The lattice parameter a of AlGa3O6 (Cm) as the pressure is varied

In this exercise we ask at which pressure the lattice parameter a of AlGa3O6 (Cm) reaches 12.3191 Å, within 0.0200 Å. We answer the question with PBE calculations in SIESTA 5.4.2. Only 0, 2.5, 5, 7.5 and 10 GPa are available as settings for the runs, and any answer must be chosen from among them.

At 7.5 GPa, where we start, the calculation gives 12.0494 Å. Our current result is too low, and we know that pressure usually shortens the lattice parameters. This tells us which side of the range to search, and the next run, with 5 GPa, gives 12.1293 Å. A linear estimate from the last two runs puts the target at roughly -0.9 GPa. The nearest setting available is 0 GPa, which gives 12.3096 Å. That is close enough to the target of 12.3191 Å, and the search stops after three runs.

The following table gathers the runs just described, keeping the order in which they were done.

| pressure (GPa) | a (Å) |
|---|---|
| 7.5 | 12.0494 |
| 5 | 12.1293 |
| 0 | 12.3096 |